# A survey of crystals of space group R3m that contain oxygen for a prescribed band gap

The search covers 12 crystals of space group R3m that contain oxygen, of which one with a band gap of 3.6 eV, to within 0.1 eV, is required. Each candidate is calculated individually with PBEsol in VASP. The formation energy of each candidate is known from earlier calculations and is listed below.

| candidate | formation energy (eV/atom) |
|---|---|
| Zn3Sn2O5 | -1.258 |
| MgGa3InCdO8 | -1.907 |
| Mg3AlGaO6 | -2.560 |
| MgScGa3CdO8 | -2.248 |
| LuAlO3 | -3.307 |
| MnAsO3 | -1.400 |
| MgAlGa3CdO8 | -2.184 |
| MgScGaO4 | -2.791 |
| BaSr2TiMoO8 | -2.856 |
| MgZnCd2O4 | -1.508 |
| HfFeNO | -1.543 |
| ZrTiPb2O6 | -2.487 |

Earlier results for crystals of space group R3m that contain oxygen show that those with a higher formation energy mostly have a smaller band gap, and this guides the choice of candidates.

1. For Zn3Sn2O5, the first candidate, the calculation yields 0.2 eV.
2. This result is too low, so a crystal with a lower formation energy is taken next: BaSr2TiMoO8, with a formation energy of -2.856 eV/atom. It gives 2.9 eV.
3. Drawing a straight line through the two most recent results, the target corresponds to a formation energy of approximately -3.270 eV/atom. The closest remaining candidate is LuAlO3, at -3.307 eV/atom, which gives 3.6 eV.

This crystal is therefore the one sought, and the search ends.